Which share of Sr replaced by Ba puts the band gap of SrZrO3 (Pnma) at 3.119 eV, within 0.030 eV? Calculations with PBE in VASP settle it. Runs are only available at 0, 25, 50, 75 and 100 %.

At 75 % the result is 3.295 eV. That is too high, and one run doesn't tell which way to go, so I tried 25 %: 3.546 eV. That made it worse, so the next run is at 100 % on the other side, giving 3.125 eV. That is within the tolerance, so the search stops here.